The task is to locate the biaxial strain in the (001) plane at which Pb4Bi4Te5Se5 (Pm) reaches a band gap of 0.43 eV, with a tolerance of 0.01 eV. Calculations were done with LDA in GPAW. Before these calculations, all structures were relaxed using r2SCAN+rVV10. Runs are available only at 0, +0.8, +1.6 and +2.4 %.

The first run, at 0 %, gives 0.52 eV.

Run one was made at the end of the range and returned too high a value. That leaves settings on one side only. +1.6 % comes next and gives 0.41 eV.

With the target bracketed by 0 % and +1.6 %, +0.8 % was chosen next and gives 0.47 eV.

Since the results for +0.8 % and +1.6 % enclose the target of 0.43 eV and both lie outside the tolerance, no available setting works. Of the two, +1.6 % is closer, giving 0.41 eV. A straight line between them meets the target near +1.33 %.